### Locating a target volume per atom for CaTiO3 (Pnma) by scanning the strain along [001] under uniaxial stress

At which strain along [001] under uniaxial stress does CaTiO3 (Pnma) attain a volume per atom of 10.93 Å³, within 0.01 Å³? PBEsol calculations in Quantum ESPRESSO 7.5 address this. We considered exclusively the values -1, -0.5, 0, +0.5 and +1 %.

A first calculation at 0 % returns 10.98 Å³.

Physical reasoning sets the next step: stretching a crystal usually gives it more volume. As the value is too high, the search continues at -0.5 % and obtains 10.96 Å³.

Linear estimation from the last two points suggests about -1.25 %, so -1 % is run next, yielding 10.93 Å³.

This lies within the tolerance of the target, so the search ends after three runs.